The band gap of Mn2P2Se3S3 (R3) as a function of biaxial strain in the (0001) plane: locating a target value

The question is at which biaxial strain in the (0001) plane the band gap of Mn2P2Se3S3 (R3) reaches 1.02 eV, within 0.01 eV. We answer it with vdW-DF-cx calculations in SIESTA. The calculations used structures that had first been relaxed with rev-vdW-DF2. In this protocol, the allowed settings are fixed to 0, +1, +2 and +3 %. Intermediate settings cannot be run.

The first run, at +2 %, gives 0.99 eV. Too low. To learn the direction, we make a second run at +3 %, which yields 1.02 eV. With this, the target of 1.02 eV is met within the tolerance, and the search stops.